I looked for the biaxial strain in the (001) plane at which the mean nearest-neighbour distance of Cs2TiCu2Se4 (P4_2/mcm) hits 2.6981 Å (tolerance 0.0008 Å), using PET-MAD-S 1.6 in UPET 0.3.1. Runs are only available at -3, -2, -1 and 0 %.

I started at -1 % and got 2.7022 Å. The value is too high, and since stretching a crystal usually moves its atoms apart, the next run uses -3 %. It gives 2.6924 Å. A straight line through the last two runs reaches the target at about -1.8 %. The nearest available setting is -2 %, which gives 2.6984 Å. That meets the target: -2 % gives 2.6984 Å, against 2.6981 Å, after three runs.